Among 14 crystals that contain gallium, a crystal with a formation energy of −1.65 eV/atom is sought, within a tolerance of 0.06 eV/atom. Each candidate is calculated in turn, with PBEsol in the unnamed plane-wave code. The mean atomic mass of each candidate, known beforehand, is given in the table below.

```
candidate	mean atomic mass (u)
GaInAsN (Pmc2_1)	68.37
Ga2InSbAs2 (P3m1)	87.64
Ga3Te4 (Fd-3m)	102.80
Sc3GaO (Pm-3m)	44.12
GaInSbP (R3m)	84.32
YGaN2 (P3m1)	46.66
GaInO3 (R3)	46.51
Al3Ga2InN6 (P3m1)	34.94
Ga3In4As7 (R3m)	85.21
ScGaIn2O6 (R3)	44.03
Al2GaSb2As (P3m1)	73.69
Ga7BAs8 (Pm)	68.64
GaIn2As2P (Cm)	80.03
Ga2AsP (F-43m)	61.34
```

In earlier work on crystals that contain gallium, crystals with a higher mean atomic mass have mostly shown a higher formation energy. The next candidate is chosen with this in mind.

The search began with Ga2InSbAs2. Its formation energy came out as −0.14 eV/atom.

The result exceeds the target. The next candidate is therefore ScGaIn2O6, whose mean atomic mass is lower at 44.03 u. Its result was −2.17 eV/atom.

The straight line through the two latest results met the target at a mean atomic mass of about 55.20 u, and Ga2AsP, at 61.34 u, was the nearest candidate left. It gave −0.35 eV/atom.

A linear estimate from the last two results placed the target at a mean atomic mass of about 48.98 u. The nearest candidate left was YGaN2 (46.66 u), which gave −0.90 eV/atom.

As the value is too high, the search moved to a lower mean atomic mass, choosing Sc3GaO (44.12 u). The calculation gave −1.62 eV/atom.

The result matches the target of −1.65 eV/atom, so this is the crystal that was looked for. The search took five runs.